# Finding the strain along [100] under uniaxial stress that gives Y3Sc4GaN8 (Pmmm) the wanted density

I want to find the strain along [100] under uniaxial stress at which Y3Sc4GaN8 (Pmmm) has a density of 5.283 g/cm³, to within 0.006 g/cm³. The runs use r2SCAN in the unnamed plane-wave code. The calculations can be set up at -2, -1, 0, +1 and +2 %, and at no other settings.

Starting at 0 %, the calculation gives 5.233 g/cm³.

The value so far is too low. Since stretching a crystal usually lowers its density, the next run moves to -2 %, which gives 5.295 g/cm³.

The results at -2 % and 0 % bracket the target. A run at -1 %, between the two, gives 5.264 g/cm³.

Result: no suitable setting. -2 % and -1 % are adjacent, and the target of 5.283 g/cm³ falls between their values, though neither is within the tolerance. Of the two, -2 % is closer, giving 5.295 g/cm³. Linear interpolation suggests the target would be met at about -1.6 %.

For reference, here are all of these runs in the order they were carried out.

\begin{tabular}{lr}
\hline
strain (\%) & density (g/cm³) \\
\hline
0 & 5.233 \\
-2 & 5.295 \\
-1 & 5.264 \\
\hline
\end{tabular}